Calculations with PBEsol in VASP 6.6.1 serve to find the share of Zn replaced by Cd at which the lattice parameter c of MgZn2O3 (Cm) equals 7.6339 Å within 0.0300 Å. No settings other than 0, 25, 50, 75 and 100 % were accessible to the calculations.

A first calculation at 100 % gives 8.2195 Å. The first run, at the extreme end of the available settings, gives a value above the target, so only the settings on one side remain. The next is 50 %, which gives 7.8850 Å.

Continuing in the same direction, the run at 25 % gives 7.8087 Å. Since the last step fell short in the right direction, the next run goes on to 0 % and gives 7.6526 Å. With this value inside the tolerance, no further runs are needed.